# Step by step: reaching a chosen mean nearest-neighbour distance in ScVGe4 (F222) by changing the biaxial strain in the (010) plane

Using PBE in VASP 6.6.1, we calculate the mean nearest-neighbour distance of ScVGe4 (F222) at several settings of the biaxial strain in the (010) plane, looking for the one that gives 2.6456 Å within 0.0020 Å. Runs are available at -1, -0.5, 0, +0.5 and +1 % and at no other settings.

We start at 0 % and get 2.6697 Å.

A value that is too high can be corrected with some basic physics: stretching a crystal usually moves its atoms apart. So we move to -1 %. This gives 2.6456 Å. This lies within the tolerance, so we are done.